Our goal is a crystal with an electronic permittivity of 2.8, within 0.6, chosen from 13 crystals of three elements. The calculations use AM05 in VASP 6.6.1, and we run them for one candidate at a time. Earlier calculations give us the minimum direct gap of every candidate. These values are collected in the following table.

```
candidate         structure  minimum direct gap (eV)
SrTiO3                 P4mm                     2.30
HfPdGe         half-Heusler                     1.50
Mg3ZnTe4              P-43m                     1.89
Be4S3O                P-43m                     2.40
AlBN2                  P3m1                     5.07
TiSiO4                F-43m                     4.27
Rb2PdC2               P-3m1                     1.53
K2MgH4               I4/mmm                     3.77
TiPdGe         half-Heusler                     1.52
MgTiO3                 P4mm                     3.16
LiAgF2             P6_3/mmc                     2.04
HfGeO4                I-4m2                     3.32
SrSiO3     cubic perovskite                     3.63
```

When we choose among the candidates, a pattern from earlier results helps. In crystals of three elements, those with a larger minimum direct gap mostly have a lower electronic permittivity. Our first choice is HfGeO4, and the calculation gives 4.2. To bring the value down, a crystal with a larger minimum direct gap is needed. SrSiO3, with a minimum direct gap of 3.63 eV, gives 4.0. The result is above the target. Moving to a larger minimum direct gap leads to TiSiO4, whose minimum direct gap is 4.27 eV. The calculation gives 2.6. This lies close enough to 2.8, so the search ends with this crystal after three runs.